Selecting from germanium vacancies in crystals that contain carbon a crystal of given defect formation energy

Which of 8 germanium vacancies in crystals that contain carbon has a defect formation energy of -0.489 eV, within 0.100 eV? Calculations with PBE in the unnamed code answer this, one candidate at a time. The table below gives the maximum shift of a host atom of every candidate, taken from earlier calculations.

```
candidate   crystal structure                                       defect  max. shift of a host atom (Å)
Si5GeC4                   I-4                 Ge vacancy, cell of 39 atoms                          0.333
Si2GeSnC2                P3m1   Ge vacancy (site 1 of 2), cell of 47 atoms                          0.536
GePb3C2                  P3m1                 Ge vacancy, cell of 23 atoms                          0.721
Ge11C                    P3m1  Ge vacancy (site 6 of 11), cell of 35 atoms                          0.854
Si5Ge3SnC3                 Cm   Ge vacancy (site 2 of 3), cell of 23 atoms                          1.938
GeC7                    P-43m                 Ge vacancy, cell of 63 atoms                          0.075
GeSn2C                    R3m                 Ge vacancy, cell of 27 atoms                          0.438
GeC                      Imm2   Ge vacancy (site 2 of 3), cell of 29 atoms                          0.267
```

Earlier results for germanium vacancies in crystals that contain carbon show that those with a larger maximum shift of a host atom mostly have a lower defect formation energy. This guides the choice among the candidates.

The first candidate is the Ge vacancy in GePb3C2, whose defect formation energy comes out as -1.419 eV.

To raise the result, a crystal with a smaller maximum shift of a host atom is chosen, namely the Ge vacancy in Si5GeC4 at 0.333 Å, and it yields 2.318 eV.

Taking the last two results as lying on a straight line, one expects the target near a maximum shift of a host atom of 0.624 Å. We therefore calculate the Ge vacancy in Si2GeSnC2, whose maximum shift of a host atom of 0.536 Å is the closest left, and obtain -0.491 eV.

The value lies within the tolerance, so this is the crystal the search was meant to find.